Which of 9 crystals of space group P3m1 has a minimum direct gap of 1.1 eV, within 0.1 eV? The minimum direct gap is calculated for one candidate at a time with RPBE in Quantum ESPRESSO 7.5.

The mean atomic mass of each candidate is already known and is listed below.

```
candidate  mean atomic mass (u)
AlGaInN3                  42.26
YAlN2                     35.98
BeCd2SeS2                 62.82
GaAlN2                    31.18
InAlN2                    42.45
ScGaN2                    35.67
ScAlN2                    24.99
ZnCd2SeS2                 72.22
MgCd2SeS2                 65.37
```

A guide for the search comes from earlier results for crystals of space group P3m1. Within this group, a higher mean atomic mass mostly goes with a smaller minimum direct gap.

1. Candidate 1 is GaAlN2, giving 2.7 eV.
2. The value is too high, so the search turns to a higher mean atomic mass: MgCd2SeS2, at 65.37 u, gives 1.5 eV.
3. Because the last result exceeds the target, ZnCd2SeS2 is taken next for its higher mean atomic mass of 72.22 u. Its result is 1.1 eV.

This value satisfies the tolerance, and the search among the crystals stops with this one.